Among 11 crystals that contain strontium, I searched for one with an effective electron mass of 0.43 mₑ, to within 0.02 mₑ, calculating candidates one by one with PBE in FLEUR MaX-R8.1. I used structures relaxed with PBEsol as input for these calculations.

Below is the band gap of each candidate, taken from earlier calculations.

```
candidate,band gap (eV)
Sr2HfGeO6 (Fm-3m),4.68
Sr4SeS3 (Pm-3m),2.36
SrSb2O6 (P-31m),3.03
BaSrPbF6 (P3m1),4.88
Ba3SrTe4 (Pm-3m),1.57
SrMgGe (half-Heusler),0.84
BaSrAsI (R3m),1.31
SrCaO2 (P-6m2),3.13
SrLa2SnO6 (P2_1/c),1.93
SrTiO3 (P4mm),1.90
SrMg2N2 (P-3m1),1.89
```

Earlier results for crystals that contain strontium show that those with a larger band gap mostly have a larger effective electron mass. I use this to guide the choice.

I start with SrLa2SnO6, which gives 0.52 mₑ. That is too high, so I take a crystal with a smaller band gap: BaSrAsI, with 1.31 eV. It gives 0.43 mₑ. The result is close enough to 0.43 mₑ, which makes this the crystal I was after.